Here's a search for the strain along [100] under uniaxial stress at which SiSnC2 (P-4m2) has a density of 5.357 g/cm³ (tolerance 0.005 g/cm³). All runs are PBE, done in VASP. We can only run at -1.6, -0.8, 0, +0.8 and +1.6 %, which means the closest match among those is the best we can report.

The first run, at 0 %, gives 5.382 g/cm³. The current value is too high, and stretching a crystal usually lowers its density. That makes +0.8 % the sensible next step. It gave 5.355 g/cm³. Good enough, as it's inside the tolerance, and the search ends there. Interpolated between the runs, the setting for exactly 5.357 g/cm³ is about +0.741 %.